# Finding the pressure at which BaSrRu2O6 (Imm2) reaches a target volume per atom

To find the pressure that gives BaSrRu2O6 (Imm2) a volume per atom of 13.0 Å³ (within 0.1 Å³), I ran a series of MACE-MPA-0 calculations in MACE. Of all the settings one might want, only 0, 5, 10 and 20 GPa can actually be computed.

The first run, at 20 GPa, gives 11.8 Å³.

Here it helps to recall that pressure lowers the volume per atom. The value is currently too low, so the next run uses 5 GPa and gives 12.6 Å³.

Fitting a straight line to the last two runs gives roughly −2.5 GPa. Taking the nearest available setting, 0 GPa, the result is 13.0 Å³.

That counts as a match for the target, and the search is finished after three runs.